## Search over biaxial strain in the (100) plane for a target effective hole mass of SrZrAl6O12 (C2)

The aim was to find the biaxial strain in the (100) plane at which the effective hole mass of SrZrAl6O12 (C2) reached 2.24 mₑ, within 0.03 mₑ. This was answered with PBE calculations in Quantum ESPRESSO. The set of settings was fixed in advance at -3, -2, -1 and 0 %, so runs could be made at these values only.

At 0 %, the first run gave 2.75 mₑ. With the first run already at the end of the available settings and its result too high, only one side was left to search. The run at -2 % followed and gave 2.34 mₑ. The direction was right but the step too short. The next run, at -3 %, gave 2.23 mₑ. The result fell within the tolerance, and no further runs were needed.